Finding the strain along [11-20] under uniaxial stress at which Al2O3 (R3m) reaches a chosen band gap

Calculations with PBE in VASP are used to find out which strain along [11-20] under uniaxial stress brings the band gap of Al2O3 (R3m) to 4.07 eV, to within 0.01 eV. Calculations can only be carried out at the following settings: -1.5, -0.75, 0, +0.75 and +1.5 %.

The value at 0 %, the first setting tried, is 4.01 eV. The value is below the target. Since a single run does not show the direction, a second run at +1.5 % is needed, and it gives 3.94 eV. From the last two runs, a straight line would reach the target near −1.29 %. Since the nearest available setting is −1.5 %, the next run uses it and gives 4.07 eV. This meets the target of 4.07 eV within the tolerance, and the search ends.